The strain along [111] under uniaxial stress at which Al4Sb3P (P-43m) reaches a target band gap

To find where the band gap of Al4Sb3P (P-43m) equals 0.67 eV within 0.01 eV, we vary the strain along [111] under uniaxial stress and calculate each setting with PBE+D3 in Quantum ESPRESSO. We compute this quantity only at 0, +1, +2 and +3 %.

A first calculation at 0 % gives 0.84 eV.
Because the first run sits at an extreme setting and its value exceeds the target, every remaining candidate lies on one side. The next run uses +2 % and yields 0.73 eV.
A linear estimate from the last two runs puts the target near +3.1 %, so we run at +3 %, the closest available setting, and obtain 0.67 eV.
With this value inside the tolerance around the target of 0.67 eV, the search concludes.